Which of 9 crystals of three elements has a band gap of 9.27 eV, within 0.10 eV? The band gap is calculated for one candidate at a time, with HSE03 in VASP 6.6.1. The structures used here were obtained beforehand by relaxation with PBEsol. The candidates are listed below together with their known mean atomic mass.

| candidate | structure | mean atomic mass (u) |
|---|---|---|
| CdHg2S3 | I-4m2 | 101.6 |
| ZnIn2Se4 | I-4 | 87.3 |
| Sc2GaN3 | P6_3/mmc | 33.6 |
| GaAgO2 | P6_3/mmc | 52.4 |
| RbMgF3 | cubic perovskite | 33.4 |
| Al3SbAs2 | I-4m2 | 58.8 |
| AlBiO3 | R3c | 56.8 |
| Ga2InAs3 | P6_3mc | 79.8 |
| HfTiSe4 | Pc | 90.4 |

For crystals of three elements, earlier results indicate that the band gap mostly falls as the mean atomic mass rises. Candidates were therefore chosen on this basis. The calculation for the first candidate, HfTiSe4, yields 0.73 eV. With the result too low, RbMgF3 is taken next, as its mean atomic mass of 33.4 u is lower. It gives 9.31 eV. The target of 9.27 eV is matched within the tolerance by this crystal, and the search was closed after two runs.